## Exercise: setting the minimum optical phonon frequency of MgZnO2 (Pmmn) by changing the biaxial strain in the (010) plane

In this exercise, we look for the biaxial strain in the (010) plane at which MgZnO2 (Pmmn) has a minimum optical phonon frequency of 118.10 cm⁻¹, to within 2.00 cm⁻¹. The calculations use PBEsol in VASP. The settings you can choose from are -2, -1, 0, +1 and +2 %, and nothing in between can be run.

At 0 %, the first calculation gives 132.16 cm⁻¹. The value lies above the target, and one run alone does not show the direction. So we also calculate at -2 % and get 146.21 cm⁻¹. The linear estimate from the last two runs is about +2.0 %. Of the available settings, +2 % is nearest. It gives 114.32 cm⁻¹. One of the runs at 0 % and +2 % is above the target and the other below, so we go to +1 % in between. The result is 124.44 cm⁻¹. None of the available settings works. The results for the neighbouring settings +1 % and +2 % lie on either side of 118.10 cm⁻¹, each outside the tolerance. The best we can offer is +2 %, at 114.32 cm⁻¹. A straight line between the two results gives about +1.6 % for the target.